## Distance to the site's neighbours of BaTiO3 (R3m) as a function of share of O replaced by N

At which share of O replaced by N does the distance to the site's neighbours of BaTiO3 (R3m) reach 1.9909 Å, within 0.0090 Å? PBE calculations in VASP are used to find out. Runs are available only at 0, 4.76, 8.33 and 16.67 %.

A first calculation at 0 % yields 1.8720 Å.

The first result, obtained at the outermost setting, is under the target. All remaining settings therefore lie in one direction, and the next run, with 8.33 %, gives 2.0174 Å.

Between 0 % and 8.33 % lies the target, so 4.76 % is run and gives 1.9933 Å.

The search is complete after three runs, since this value is within the tolerance.